We search 9 crystals of three elements for one with an elastic constant C12 of 61.4 GPa, within 5.0 GPa. One candidate at a time is calculated with PBEsol in GPAW 26.7.0.

The following table gives the mean nearest-neighbour distance of the candidates, taken from earlier calculations.

```
candidate,mean nearest-neighbour distance (Å)
CdSiP2 (I-42d),2.327
VSiC2 (P3m1),1.900
CaMgGe (half-Heusler),2.911
KCoF3 (cubic perovskite),2.184
Ti2CO (R-3m),2.112
NaGaSe2 (I-42d),2.535
LiGa2Co (Heusler),2.521
Ba4TeSe3 (Pm-3m),3.340
TiAl5Rh (P4/mmm),2.575
```

Earlier results for crystals of three elements show that those with a larger mean nearest-neighbour distance mostly have a lower elastic constant C12. This rule guides the choice of the next candidate.

Candidate 1 is NaGaSe2, with a calculated elastic constant C12 of 26.0 GPa.

The value is short of the target, so a crystal with a smaller mean nearest-neighbour distance comes next. For CdSiP2, with 2.327 Å, the result is 61.9 GPa.

This matches the target of 61.4 GPa within the tolerance, so this crystal is the one we are looking for.